**Determination of the strain along [0001] under uniaxial stress at which Mg2SeS (P3m1) attains a prescribed minimum direct gap**

The strain along [0001] under uniaxial stress at which the minimum direct gap of Mg2SeS (P3m1) attains 3.549 eV, to within 0.010 eV, is to be determined. For this purpose, calculations are carried out with r2SCAN+D3(BJ) using GPAW 26.7.0. The settings open to calculation are restricted to -1, 0, +1 and +2 %.

A value of 3.473 eV results from the first run, at +2 %.

The first run was made at the outermost setting available, and the value it gave lies below the target. Only settings on one side therefore remain, and the next run is made at +1 %, which gives 3.543 eV.

With this result the target of 3.549 eV is reached within the tolerance, and the search is ended.